Which pressure brings the Fermi velocity of TiN (rock salt) to 7.10 ×10⁵ m/s within 0.02 ×10⁵ m/s? Runs with PBE in CP2K 2026.2 answer this. The search is limited to 0, 3, 6 and 12 GPa. Runs at other settings are not possible.

Starting at 6 GPa yields 7.19 ×10⁵ m/s. The value is too high, but the direction is not yet known. A second run at 3 GPa gives 7.11 ×10⁵ m/s. This lies within the tolerance of the target. The search took two runs.